We look for the biaxial strain in the (100) plane that brings the volume per atom of GaAlN2 (Cm) to 11.321 Å³, with a tolerance of 0.020 Å³, using MACE-MPA-0 calculations in MACE. Calculations can only be run at the following settings: -0.75, 0, +0.75 and +1.5 %.

Starting at 0 %, we obtain 11.185 Å³.

At this stage the value is too low. We know that stretching a crystal usually gives it more volume, so we move to +1.5 % and obtain 11.453 Å³.

From a straight line through the two most recent points, the target lies near +0.76 %. At +0.75 %, the nearest available setting, the result is 11.319 Å³.

As this falls within the tolerance, we stop the search, having made three runs in total.